For Zn2SiGeN4 (P2_1) I wanted the share of Zn replaced by Mg at which the band gap reaches 3.7 eV, within 0.1 eV. I searched for it with r2SCAN calculations in VASP. The available settings are 0, 25, 50, 75 and 100 %. No runs are possible between or beyond these values.

The first run, at 25 %, gave 3.3 eV.

The value is too low, and one run alone does not show the direction. A second run at 0 % gave 3.2 eV.

The last step went the wrong way, so I tried 50 %, on the other side. It gave 3.5 eV.

Drawing a straight line through the last two results, I expected the target near 83 %. The closest setting I could use was 75 %, which gave 3.7 eV.

Since this lies within the tolerance, no further runs were needed. The search took four runs in total.